Looking through crystals of space group Cm for the right effective hole mass

The aim here is to find, among 10 crystals of space group Cm, one with an effective hole mass of 0.14 mₑ to within 0.01 mₑ. Each candidate gets its own r2SCAN calculation in VASP, one after the other.

For each candidate, the band gap is known from calculations done before. The values are:

| candidate | band gap (eV) |
|---|---|
| Zn3Cd5Se4S4 | 1.23 |
| ZnIn2TeSe3 | 1.10 |
| Al2Ga2InAs5 | 1.28 |
| Al4BP5 | 1.50 |
| Si5Ge6Sn | 0.48 |
| YGa3N4 | 1.71 |
| YSc2AlN4 | 0.82 |
| ZnCd4HgTe3Se3 | 0.52 |
| Al5GaAs2P4 | 1.92 |
| Al8In2Sb5P5 | 0.75 |

Previous calculations on crystals of space group Cm show a pattern: where the band gap is larger, the effective hole mass is mostly larger as well. This steers our choice.

1. The first candidate is Al8In2Sb5P5, and it gives 0.33 mₑ.
2. The value is too high, so we went for ZnCd4HgTe3Se3, which has a smaller band gap of 0.52 eV. It gives 0.19 mₑ.
3. The result is above the target, so the next pick has a smaller band gap. That is Si5Ge6Sn, with 0.48 eV, and it gives 0.15 mₑ.

So this is the crystal we were looking for, and the search ends after three runs.